Finding a crystal with a given effective hole mass among crystals that contain selenium

Among 10 crystals that contain selenium, I look for one whose effective hole mass is 0.23 mₑ within 0.03 mₑ. Each candidate gets its own PBE calculation in the unnamed code. From earlier calculations I already have the band gap for every candidate:

\begin{tabular}{lr}
\hline
candidate & band gap (eV) \\
\hline
Mg6ZnSe7 (R-3m) & 1.006 \\
KNaH2Se2 (Pm) & 2.281 \\
MgZn3Cd2Hg2Se8 (Cm) & 0.417 \\
Nb2Pd3Se8 (Pbam) & 0.608 \\
Pb4Se3S (Pm-3m) & 0.321 \\
Cd5SeS4 (R3m) & 0.679 \\
KNaH2SeS (Pm) & 2.539 \\
Mg2ZnCdSe4 (Cm) & 1.519 \\
Li3PSe2S2 (Fmm2) & 1.798 \\
ZnBe3TeSe2S (Cm) & 1.755 \\
\hline
\end{tabular}

The choice follows what earlier results show for crystals that contain selenium, namely that the effective hole mass tends to rise with the band gap. I start with Nb2Pd3Se8, which gives 0.83 mₑ. Too high, so I move to a smaller band gap and pick Pb4Se3S (0.321 eV). The result is 0.12 mₑ. Drawing a straight line through the last two points, I expect the target near a band gap of 0.365 eV. I take MgZn3Cd2Hg2Se8, at 0.417 eV the nearest one left, and get 0.13 mₑ. After three runs, I stopped the search at this point. The results so far and the rule guiding the search place the wanted crystal at a band gap between 0.417 eV and 0.608 eV, yet none of the candidates I have not tried falls in that interval. The closest result was that of MgZn3Cd2Hg2Se8, at 0.13 mₑ.